For AlTlAs2 (P4/mmm), we look for the pressure that gives a mean nearest-neighbour distance of 2.749 Å, to within 0.002 Å. Each run is a PET-MAD-S 1.6 calculation in UPET. We can carry out runs at 0, 1.5, 3 and 4.5 GPa and at no other settings.

Starting at 0 GPa, we find 2.778 Å.

So far the value is too high. Physics gives a clear hint here: pressure usually brings the atoms closer together. Following that hint, we move to 3 GPa and obtain 2.749 Å. That is close enough to the target of 2.749 Å, so we stop.